## A search of crystals of space group C2/m for a given band gap

Task: find which of 11 crystals of space group C2/m has a band gap of 4.1 eV, within 0.2 eV. Band gap is calculated one candidate at a time with MS2 in GPAW. Before the calculations, each structure was relaxed with r2SCAN.

Mean atomic mass is already known for each candidate:

```
candidate    mean atomic mass (u)
C                           12.01
Zr2Al2O7                    31.67
BaGe2Pb                    122.45
GeO2                        34.88
KTlPb2I6                   141.93
AlGaCu2O4                   35.97
Nb2O5                       37.97
Si3Ge                       39.22
Sn4TeSeS2                   93.19
ZrWSn2Se4S4                 79.72
TiAl6Mo                     38.21
```

Earlier results for crystals of space group C2/m show that those with a higher mean atomic mass mostly have a smaller band gap. This guides the choice of the next candidate. Starting with ZrWSn2Se4S4, the calculated band gap is 0.0 eV. To raise the value, C (mean atomic mass 12.01 u, so lower) is tried: 4.1 eV. This is close enough to 4.1 eV. The crystal sought has been found after two runs.